The question was at which biaxial strain in the (10-10) plane the mean nearest-neighbour distance of La2CdAu4Ge (R-3m) comes to 2.930 Å, within 0.002 Å. We answered it with PET-OMat-S calculations in UPET 0.3.1. Runs can be performed at 0, +0.8, +1.6 and +2.4 %, and at no other setting.

At 0 %, the first calculation gave 2.960 Å.

The search began at an extreme setting. That run gave a value above the target. All remaining candidates therefore lie on one side. The next run, at +0.8 %, gives 2.943 Å.

Drawing a straight line through the last two results gives about +1.41 % for the target. The closest setting available, +1.6 %, gave 2.929 Å.

This lies within the tolerance of the target value. No further runs are needed.